Which of these 13 crystals that contain copper has a Young's modulus of 110.1 GPa, within 4.0 GPa? The Young's modulus is calculated for one candidate at a time with EAM in LAMMPS 22 Jul 2025.

For reference, the table below gives the mean nearest-neighbour distance of the candidates, taken from earlier calculations.

```
candidate	structure	mean nearest-neighbour distance (Å)
Ni3Cu4	I4/mmm	2.521
Cu7Ag2Pt3	P-4m2	2.585
Co2Cu	CdI2 type	2.503
AlCuPt6	P4/mmm	2.707
CoCuAg2	Pmm2	2.679
Fe2Co5Cu3	P3m1	2.511
CuPtMo2	Pmm2	2.731
ZrCu4Pd3	Im-3m	2.646
CoCu5AgPt	Pmm2	2.543
CoNi3Cu4	R3m	2.510
Co6CuPd	Pmm2	2.504
Al2Cu5Pt	R-3m	2.547
NiCu7	C2/m	2.546
```

For crystals that contain copper, the mean nearest-neighbour distance and the Young's modulus have mostly moved in opposite directions in earlier results. So we pick candidates with that in mind.

Candidate one is CuPtMo2, which gives 57.1 GPa. Since the result is too low, we turn to ZrCu4Pd3, which has a smaller mean nearest-neighbour distance (2.646 Å). It gives 72.0 GPa. The value falls short, so we pick Cu7Ag2Pt3, with a smaller mean nearest-neighbour distance of 2.585 Å. Its result is 109.1 GPa. This is the one. No further candidates are needed.